Which of 10 films that contain phosphorus has an electron affinity of 2.6 eV, within 0.1 eV? We calculate the electron affinity with rSCAN in VASP, one candidate at a time. Before these calculations, all structures were relaxed with a different method, r2SCAN.

The band gap of each candidate is known from earlier calculations and is listed in the table below.

| candidate | crystal structure | film | band gap (eV) |
|---|---|---|---|
| In3SbP2(010) | Imm2 | 19.3 Å | 0.6 |
| Al4As3P(010) | Cm | 9.9 Å | 2.0 |
| AlB3P2N2(010) | Cm | 7.6 Å | 1.0 |
| Al2PN(100) | P-4m2 | 16.0 Å | 1.0 |
| GaInP2(11-20) | R3m | 4.0 Å | 2.2 |
| Ga5As3P2(100) | Imm2 | 7.9 Å | 1.4 |
| B2PN(11-20) | R3m | 8.6 Å | 0.6 |
| Al3AsPN(11-20) | P3m1 | 7.3 Å | 1.7 |
| Sr3P4(010) | Fdd2 | 8.6 Å | 1.2 |
| SrCaPCl(110) | P4/mmm | 15.2 Å | 0.9 |

Among films that contain phosphorus, a larger band gap has mostly gone with a smaller electron affinity in earlier results. This guides which candidate to try next.

1. Starting with Sr3P4(010), we obtain 2.1 eV.
2. Since the result is below the target, the next candidate should have a smaller band gap. We choose SrCaPCl(110) (0.9 eV), which gives 2.6 eV.

This meets the target: SrCaPCl(110) has 2.6 eV, found in two runs.